Screening films with (11-20) faces for a given ionisation energy

Among 11 films with (11-20) faces, one with an ionisation energy of 5.39 eV, within 0.07 eV, is sought. Candidates are calculated one at a time with HSE06 in VASP 6.6.1. The calculations start from structures already relaxed with PBEsol. From earlier calculations, the band gap of every candidate is already known.

| candidate | crystal structure | film | band gap (eV) |
|---|---|---|---|
| MgCdSeS(11-20) | R3m | 8.3 Å | 3.2 |
| In20Sb2As3P15(11-20) | – | 10 Å, Sb at the surface | 1.5 |
| MgCdSe2(11-20) | R3m | 6.4 Å | 3.0 |
| Si3Ge2Sn(11-20) | P3m1 | 8.1 Å, H-capped | 1.8 |
| Zn7Al7P5S7N2(11-20) | – | 13 Å, N at the surface | 2.8 |
| SnPbTeS(11-20) | R3m | 6.5 Å | 0.7 |
| In3SbAs2(11-20) | P3m1 | 4.4 Å | 2.0 |
| Ge2TeS(11-20) | R3m | 4.0 Å | 1.4 |
| ZnBe3Se2S2(11-20) | R3m | 5.4 Å | 2.9 |
| SiGe(11-20) | wurtzite | 7.8 Å, H-capped | 2.4 |
| CuCl(11-20) | wurtzite | 5.6 Å | 3.7 |

Among films with (11-20) faces, a larger band gap mostly goes with a higher ionisation energy, according to earlier results. The choice of candidate follows this.

The search starts with MgCdSeS(11-20), which gives 6.81 eV.

That is too high, so a crystal with a smaller band gap comes next: In20Sb2As3P15(11-20), with 1.5 eV. It gives 5.43 eV.

This crystal is the one that was looked for, so the search ends here.